The runs below search for the biaxial strain in the (001) plane that gives GaInH6N2F6 (Cm) an in-plane stress of 0.837 GPa, allowing 0.100 GPa either way. They were done with r2SCAN in VASP. Calculations exist at -2, -1, +1 and +2 %. Settings in between were not run.

The first run, at -2 %, gives -1.433 GPa. Because more stretching needs more tensile stress, a value that is too low tells us which side to search next. The next setting is +1 %, with a result of 0.609 GPa. The result came closer to the target but did not reach it, so the search continues to +2 %. There the result is 1.139 GPa. The search stops here without a setting that fits. The neighbouring settings +1 % and +2 % give results on both sides of 0.837 GPa, but both are outside the tolerance. The closer of the two is +1 %, with 0.609 GPa. A straight line between them suggests about +1.4 % as the point where the target would be met.

The table below lists all of the runs described above, in the order in which they were made.

| strain (%) | in-plane stress (GPa) |
|---|---|
| -2 | -1.433 |
| 1 | 0.609 |
| 2 | 1.139 |